For Mg2Si (antifluorite), we search for the strain along [110] under uniaxial stress that brings the minimum direct gap to 2.44 eV within 0.01 eV. Each run is an r2SCAN calculation in VASP. Keep in mind that calculations can be run only at -2.25, -1.5, -0.75 and 0 %, so the answer has to be one of these settings.

The first run, at 0 %, gives 2.49 eV. Because the first run already sat at the end of the range and came out too high, every remaining setting lies on one side of it. We therefore continued with -1.5 % and obtained 2.36 eV. Drawing a straight line through the last two results, we expect the target at about -0.58 %. The nearest setting we can use is -0.75 %, and it gives 2.44 eV. This is within the tolerance, so the search ends here.